Which of 10 crystals that contain phosphorus has a longitudinal speed of sound of 3.9 km/s, within 0.1 km/s? The longitudinal speed of sound is calculated with PBEsol in VASP, one candidate at a time. The mean atomic mass of each candidate is already known:

```
candidate	structure	mean atomic mass (u)
B8P7N	P3m1	19.8
AlIn2P3	P3m1	58.3
Al2In3P5	R3m	55.3
Al2GaSbP2	Imm2	51.2
Na2CuPS4	I-4	33.6
La4SbP3	Pm-3m	96.3
Ga5SbAs2P2	Imm2	68.2
Al2BAs2P	P3m1	40.9
Ga2Sb2As3P	Pm	79.8
K4CdP2	R-3m	47.2
```

In earlier results for crystals that contain phosphorus, mean atomic masses and longitudinal speeds of sound mostly move in opposite directions: a higher mean atomic mass, a lower longitudinal speed of sound. The selection follows this trend.

Starting with B8P7N, the longitudinal speed of sound comes out at 11.6 km/s.

The result is above the target. We move to a higher mean atomic mass and take Ga2Sb2As3P (79.8 u), which gives 3.4 km/s.

Linear estimate: mean atomic mass ≈ 76.1 u. Closest remaining candidate: Ga5SbAs2P2, at 68.2 u. Result: 5.1 km/s.

After three runs, the search ends without a match. The results so far and the search rule place the wanted mean atomic mass between 68.2 u and 79.8 u, but none of the untried candidates falls in that range. The closest result was that of Ga2Sb2As3P, at 3.4 km/s.